For NaCl (rock salt), the pressure giving a change in volume per atom of -10.4 % within 0.6 % is located by calculations with SCAN in VASP. Runs can be performed at 2, 4, 6 and 8 GPa, and at no other setting.

The first run, at 6 GPa, gives -13.4 %. The value is too low. One run does not indicate the direction, so a second run follows at 8 GPa, giving -16.7 %. A straight line through the last two runs reaches the target at about 4.2 GPa. The nearest available setting is 4 GPa, which gives -10.3 %. The deviation from the target is within the tolerance. The search therefore ends.

The table below lists all runs described above, in the order in which they were made.

```
pressure (GPa)  change in volume (%)
6                              -13.4
8                              -16.7
4                              -10.3
```